Finding the share of Hf replaced by Y that gives HfO2 (Pca2_1) the lattice parameter c we want

At what share of Hf replaced by Y does the lattice parameter c of HfO2 (Pca2_1) reach 5.0433 Å, to within 0.0060 Å? In this example we answer that question with PBEsol calculations in the unnamed code. You cannot pick any setting you like, though. A run can be carried out at 0, 6.25, 12.5 and 25 % only.

Our first calculation is at 6.25 %. The result is 5.0718 Å. We are above the target, and we cannot tell from one result which way to go. A run at 0 % gives 5.0415 Å. The result is close enough to the target value of 5.0433 Å, so no further runs are needed.